**Tuning the density of LuH2 (fluorite) through the biaxial strain in the (110) plane**

The density of LuH2 (fluorite) depends on the biaxial strain in the (110) plane. We look for the biaxial strain in the (110) plane that gives 9.44 g/cm³, within 0.02 g/cm³. For this we run PET-OMAD-S calculations in UPET 0.3.1. The runs are limited to -0.75, 0, +0.75 and +1.5 %.

A first run at +0.75 % gives 9.48 g/cm³. So far the result is too high. Since stretching a crystal usually lowers its density, we move to +1.5 %. The result is 9.38 g/cm³. The target, 9.44 g/cm³, falls between the results for +0.75 % and +1.5 %. No setting lies between these two. Neither result is close enough. The best available is +0.75 %, which gives 9.48 g/cm³. Linear interpolation puts the target at about +1.05 %.